The aim is to find the strain along [001] under uniaxial stress at which WMo3 (P2/m) has a volume per atom of 15.546 Å³ to within 0.020 Å³. Each run is a PBEsol calculation in VASP. Calculations are available only at -2.4, -1.2, 0, +1.2 and +2.4 %.

A first calculation at +2.4 % returns 15.594 Å³. The search moves to +1.2 %, because the value is too high and stretching a crystal usually gives it more volume. The result there is 15.518 Å³. Between the neighbouring settings +1.2 % and +2.4 %, the result crosses 15.546 Å³, but neither setting lands within the tolerance. The nearest result is 15.518 Å³, at +1.2 %. Interpolating linearly between the two gives about +1.6 % for the target.